### Tuning the transverse strain of VNiTe4 (P2_1/m) by strain along [010] under uniaxial stress

The question is: what strain along [010] under uniaxial stress brings the transverse strain of VNiTe4 (P2_1/m) to 0.43 %, to within 0.09 %? The calculations use PBEsol in VASP. Only the following settings can be used in a run: -2.4, -1.2, +1.2 and +2.4 %.

The first setting tried is +2.4 %, which gives −0.94 %.

The next run uses +1.2 % and gives −0.49 %. This choice follows from two facts: the value so far is too low, and a crystal that is stretched in one direction usually shrinks across it.

A linear estimate from the last two runs puts the target near −1.3 %. We use the closest available setting, −1.2 %. It gives 0.47 %.

This result is within the tolerance, and the search ends after three runs.